Here we search for the pressure that gives TiSnN2 (R-3m) a lattice parameter c of 17.159 Å, within 0.020 Å, using LDA in SIESTA. Only the settings 0, 5, 10 and 15 GPa are available for runs.

Start with 0 GPa: the result is 17.436 Å. The value is too high. Since pressure usually shortens the lattice parameters, the next setting to try is 10 GPa, which gives 17.166 Å. That is close enough to the target of 17.159 Å, and we are done after two runs.